Crystals of four elements: screening by effective electron mass

Calculations with SCAN+rVV10 in VASP are used to identify, among 10 crystals of four elements, a crystal with an effective electron mass of 0.283 mₑ, within 0.010 mₑ. Candidates are taken one at a time.

The table below lists the minimum direct gap of each candidate as obtained in earlier calculations.

```
candidate            minimum direct gap (eV)
AlGaPN (Pmc2_1)                        0.639
Al4SbAs2P (P-42m)                      0.856
InB4Sb4P (I-4)                         1.315
CuAg2PS4 (I-4)                         1.670
AlGaBP3 (P3m1)                         1.385
Ga4SbAs2P (P-42m)                      0.362
Mg2GeSnO6 (C2/m)                       3.109
ScTaSn2O6 (Fm-3m)                      2.176
CaSn2PbO6 (P4/mmm)                     2.445
LiIn3Sb2Te2 (P-4m2)                    0.383
```

In selecting candidates, use was made of the observation that crystals of four elements with a larger minimum direct gap mostly have a larger effective electron mass, according to earlier results.

The first candidate is ScTaSn2O6, with a calculated effective electron mass of 0.262 mₑ.

The result lies below the target, so CaSn2PbO6, whose minimum direct gap is larger at 2.445 eV, is calculated next. It yields 0.269 mₑ.

By a straight line through the last two points, the target corresponds to a minimum direct gap of about 2.983 eV. Mg2GeSnO6, with 3.109 eV, is the closest of the remaining crystals and gives 0.287 mₑ.

Its value lies within the tolerance, and it is thus the crystal sought.